# Finding the biaxial strain in the (110) plane at which MgScAg2 (Heusler) has a given density

Find the biaxial strain in the (110) plane for which the density of MgScAg2 (Heusler) equals 6.409 g/cm³, within 0.010 g/cm³. The calculations use PBE and run in SIESTA 5.4.2. The runs can be done at -3.6, -2.4, -1.2 and 0 %. No other settings are possible.

Start with -2.4 %. The calculation returns 6.312 g/cm³. The value so far is too low. We know that stretching a crystal usually lowers its density. So the next setting is -3.6 %, on the side this points to. It gives 6.415 g/cm³. The run at -3.6 % gives 6.415 g/cm³, within the tolerance. The answer is -3.6 %, found after two runs.